# The shear modulus of crystals of space group P4/mmm and the search for a prescribed value

The following question is considered: which of 10 crystals of space group P4/mmm has a shear modulus of 31.81 GPa, within 2.00 GPa? The shear modulus is obtained with MACE-MPA-0 in MACE, one candidate after another. For each candidate, the mean nearest-neighbour distance has already been calculated. The values are given below.

```
candidate  mean nearest-neighbour distance (Å)
Nb2FeRu                                  2.692
KTa2AgO6                                 2.172
Zn2Fe3Ni5                                2.519
Y2BiSb                                   3.141
TiRu2Ge                                  2.630
SrHf2PbO6                                2.240
Mn6SiGeC2                                2.057
Nb2PtRu                                  2.796
TiTa3Ru2                                 2.762
KGdCo2O6                                 2.049
```

Earlier results for crystals of space group P4/mmm show that those with a larger mean nearest-neighbour distance mostly have a lower shear modulus. This is used to guide the choice of candidates. A value of 42.51 GPa results for Nb2FeRu, the first candidate. To lower the result, a crystal with a larger mean nearest-neighbour distance is required, and Nb2PtRu, with 2.796 Å, is selected. It gives 63.68 GPa. For Nb2PtRu, the result departs from the target instead of approaching it. The mean nearest-neighbour distance therefore cannot be the sole guide, and the search goes on. A crystal with a larger mean nearest-neighbour distance is needed because the last value is too high. The choice falls on Y2BiSb (mean nearest-neighbour distance 3.141 Å), which gives 32.94 GPa. The target of 31.81 GPa is met within the tolerance, and the search among the crystals ends here.